The density of InAlN2 (R-3m) was to be brought to 6.66 g/cm³, within 0.01 g/cm³, by choice of the biaxial strain in the (0001) plane. The runs used PBEsol in VASP. Runs were possible only at the following settings: -0.5, 0, +0.5 and +1 %.

The search began at 0 %, which gave 6.76 g/cm³. The result up to this point was too high, and stretching a crystal usually lowers its density. The search therefore went on with +1 %, which gave 6.66 g/cm³. The result fell within the tolerance, and no further runs were needed.